### A crystal with a set bulk modulus, chosen from crystals that contain cadmium

This section searches 11 crystals that contain cadmium for one whose bulk modulus is 47.9 GPa, within 2.0 GPa. Each candidate is calculated in turn with PET-OMat-S+D3(BJ) in UPET 0.3.1.

Earlier calculations give the following volume per atom for each of the candidates.

\begin{tabular}{lr}
\hline
candidate & volume per atom (Å³) \\
\hline
Cd6Te5Se (P31m) & 33.6 \\
MgCdI4 (C2/m) & 34.7 \\
MgCdCl4 (P2/m) & 23.7 \\
CdHgI4 (P-4m2) & 40.3 \\
Cd6TeS5 (P31m) & 26.6 \\
Cd4HgSe5 (Imm2) & 28.9 \\
Cd2TeSe (R3m) & 31.6 \\
Cd2PI (R3m) & 31.2 \\
MgZn2Cd3S6 (P3m1) & 22.7 \\
Cd2HgTe3 (P3m1) & 34.9 \\
ZnCd3SeS3 (R3m) & 24.5 \\
\hline
\end{tabular}

Since earlier results for crystals that contain cadmium show that those with a larger volume per atom mostly have a lower bulk modulus, the volume per atom of each candidate offered a guide to where its bulk modulus would lie. Cd2TeSe is calculated first. Its bulk modulus is 43.0 GPa. With the value too low, a candidate with a smaller volume per atom follows. Cd4HgSe5, whose volume per atom is 28.9 Å³, gives 49.2 GPa. This is the crystal sought, since its result meets the target of 47.9 GPa.